Task: find the shear strain between [110] and [001] at which BaNbO3 (cubic perovskite) has a mean nearest-neighbour distance of 2.2102 Å ± 0.0004 Å, using PBEsol in VASP. Calculations are limited to the settings 0, +1.5, +3 and +4.5 %.

A first calculation at +4.5 % yields 2.2011 Å. With the starting setting at one end of the range giving too low a value, all remaining candidates lie on one side. Running +1.5 % gives 2.2070 Å. A straight line through the last two runs reaches the target near −0.1 %. The nearest available setting is 0 %, which gives 2.2100 Å. The result is close enough to 2.2102 Å, and the search ends here.